At which pressure does the lattice parameter a of ZrO2 (P4_2/nmc) reach 3.579 Å, within 0.004 Å? I answered this with r2SCAN calculations in VASP. Runs are possible at 0, 5, 10, 15 and 20 GPa and at no other settings.

The first run, at 0 GPa, gives 3.603 Å. The result so far is too high. Since pressure usually shortens the lattice parameters, I moved to 10 GPa, which gives 3.559 Å. The linear estimate from the last two points is about 5.5 GPa. I ran the closest available setting, 5 GPa, and got 3.580 Å. The target of 3.579 Å is met within the tolerance, and the search stops.